## Finding a crystal with a given shear modulus among crystals that contain vanadium

There are 13 crystals that contain vanadium to choose from. The aim is a shear modulus of 89.1 GPa, within 6.0 GPa. Candidates are calculated one after the other with PET-OMAD-S in UPET 0.3.1. The following table lists the formation energy of the candidates. Each value is taken from earlier calculations.

```
candidate   structure  formation energy (eV/atom)
V2WN3           P-62c                     −1.1465
VSbTe4         Pmn2_1                     −0.0545
Ta3V            Fm-3m                      0.0441
VWSi4            C2/m                     −0.5000
TiVC2           P-6m2                     −0.4862
VZn3       Cu3Au type                     −0.0710
VAlC2            P3m1                      0.1515
VZn2InAs4         I-4                     −0.0198
Nb2VCN2          I4mm                     −0.9691
VAl3           I4/mmm                     −0.2685
Na3VTe4         P-43m                     −0.4491
V3WSi2           Fmm2                     −0.4437
V3Cu       Cu3Au type                      0.1138
```

Within crystals that contain vanadium, crystals with a higher formation energy mostly show a lower shear modulus. This comes from earlier results. It guides which candidate we try.

The first crystal tried is VWSi4. The result is 153.6 GPa.

The result is too high. The search moves to a higher formation energy. The next candidate is VZn3, at −0.0710 eV/atom. It yields 68.5 GPa.

A straight line through the last two results puts the target at a formation energy of about −0.1748 eV/atom. Among the remaining candidates, VAl3 comes nearest, at −0.2685 eV/atom. It gives 91.3 GPa.

This is within the tolerance of the target. This crystal is the one we were looking for.